Tuning the volume per atom of ZrP (rock salt) by adjusting the pressure

The question is simple: for which pressure does the volume per atom of ZrP (rock salt) come to 18.7 Å³, within a margin of 0.1 Å³? Calculations with optB88-vdW in CP2K 2026.2 supply the answer. Only certain settings are open to the calculations here, namely 0, 2.5, 5 and 7.5 GPa.

The first run, at 5 GPa, gives 18.1 Å³. At this point the value is too low. It is well established that pressure lowers the volume per atom, so 0 GPa is the sensible next step. It gives 18.7 Å³. That is within the tolerance, so the search stops here.